### On the pressure at which SiGeP2 (P3m1) attains a set lattice parameter a

The pressure is to be found at which SiGeP2 (P3m1) has a lattice parameter a of 3.532 Å, within 0.002 Å. Calculations are done with LDA in VASP. The available settings are limited to 0, 0.5, 1 and 2 GPa.

A first run at 0 GPa gives 3.542 Å. The value so far is too high. Since pressure usually shortens the lattice parameters, 0.5 GPa was run next. It gave 3.533 Å. This is within the tolerance of the target, and the search ends.